# Selecting a crystal with a prescribed surface energy from films that contain tin

The task is to identify which of 13 films that contain tin reaches a surface energy of 0.84 J/m² within 0.04 J/m². Calculations with PBE in Quantum ESPRESSO 7.5 treat one candidate at a time.

The mean nearest-neighbour distance of the candidates, as obtained in earlier calculations, is summarised in the following table.

```
candidate          crystal structure    film  mean nearest-neighbour distance (Å)
IrSn4(110)                      Ccce   8.4 Å                               2.6936
Ge3SnPb2(100)                  I-4m2   6.7 Å                               2.7718
GeSn2Pb3(11-20)                 P3m1   7.1 Å                               2.9103
Mg2SiSnN4(100)                   I-4   7.1 Å                               1.8636
SnPb2S3(010)                  P2_1/m   6.3 Å                               2.6253
SnS(110)                        Pnma   7.6 Å                               2.5982
La2Au2SnAs(11-20)              P-6m2   9.4 Å                               2.8250
SnTe(001)                  rock salt  19.2 Å                               3.0232
MgSnO3(0001)                     R-3  19.0 Å                               2.0371
SnP(11-20)                     P-3m1   4.2 Å                               2.3774
HfSnO4(100)                  P-42_1m   7.3 Å                               2.0202
Sn3Te2(010)                   P2_1/m   8.1 Å                               2.9118
AuSn4(001)                      Ccce   9.8 Å                               2.8263
```

Within films that contain tin, earlier results link a larger mean nearest-neighbour distance to a smaller value of surface energy in most cases. The candidates are chosen accordingly.

The search starts with Ge3SnPb2(100), whose surface energy comes out as 0.50 J/m². To raise the value, the next candidate is SnS(110), with a smaller mean nearest-neighbour distance of 2.5982 Å. Its result is 0.28 J/m². The value for SnS(110) departs from the expected trend and moves away from the target. This shows that the mean nearest-neighbour distance is not the sole influence. The search continues. Because the result is too low, SnP(11-20) is calculated next. Its mean nearest-neighbour distance of 2.3774 Å is smaller, and it yields 0.44 J/m². Because the result is too low, MgSnO3(0001) is calculated next. Its mean nearest-neighbour distance of 2.0371 Å is smaller, and it yields 0.83 J/m². The search ends with MgSnO3(0001), whose value of 0.83 J/m² meets the target after four runs.